The aim is to find, among 11 crystals of space group P3m1, one with a maximum zone-centre phonon frequency without LO shift of 250.45 cm⁻¹ within 10.00 cm⁻¹. Candidates are calculated one after the other with PET-MAD-S 1.6 in UPET.

Values of the bulk modulus for all candidates were available from earlier calculations and are collected below.

<table>
<tr><th>candidate</th><th>bulk modulus (GPa)</th></tr>
<tr><td>AlGa2PN2</td><td>143.79</td></tr>
<tr><td>GaIn2Sb2As</td><td>47.91</td></tr>
<tr><td>GaIn2BiP2</td><td>55.60</td></tr>
<tr><td>Al2BiAs</td><td>54.24</td></tr>
<tr><td>ZrNbN2</td><td>230.10</td></tr>
<tr><td>Cu2ICl</td><td>49.17</td></tr>
<tr><td>Zn2TeSe</td><td>52.60</td></tr>
<tr><td>AlGaTlSb3</td><td>45.51</td></tr>
<tr><td>In6PN5</td><td>119.54</td></tr>
<tr><td>CdCu3S4</td><td>78.74</td></tr>
<tr><td>CuAgIrRu</td><td>184.02</td></tr>
</table>

Earlier results for crystals of space group P3m1 show that those with a higher bulk modulus mostly have a higher maximum zone-centre phonon frequency without LO shift. This trend guides the choice of candidates.

A first calculation for In6PN5 gives 576.18 cm⁻¹.

Above the target, the search moves to a lower bulk modulus and takes GaIn2Sb2As (47.91 GPa). This gives 241.88 cm⁻¹.

This crystal satisfies the tolerance and is the one looked for, and the search concludes after two runs.